Which of 9 crystals that contain aluminium has an effective electron mass of 0.32 mₑ, within 0.01 mₑ? We answer this by calculating the effective electron mass with PBEsol in Quantum ESPRESSO, one candidate after the other. All structures were first relaxed with PBE and then used as they were.

The table below lists the band gap of every candidate, as known from earlier calculations.

```
candidate          band gap (eV)
NaAlO2 (R-3m)               4.67
ScAl2GaN4 (Cm)              2.85
K2ZrAl2O6 (R-3m)            2.72
BaScAlB2O7 (R3)             4.50
Sc2AlInN4 (P3m1)            1.61
Al3GaIn2N6 (P3m1)           1.00
Al3As2P (P3m1)              1.30
Al2CdS4 (I-4)               2.57
Al3In3WO12 (R3)             2.56
```

For crystals that contain aluminium, earlier results suggest that the effective electron mass is mostly larger when the band gap is larger. The choice of candidates follows this trend.

The first candidate is K2ZrAl2O6, and its effective electron mass comes out as 0.46 mₑ. Too high, so we choose a smaller band gap. The next candidate is Al3As2P (1.30 eV), which gives 0.32 mₑ. Its result is within the tolerance, so the search stops here with this crystal as the answer.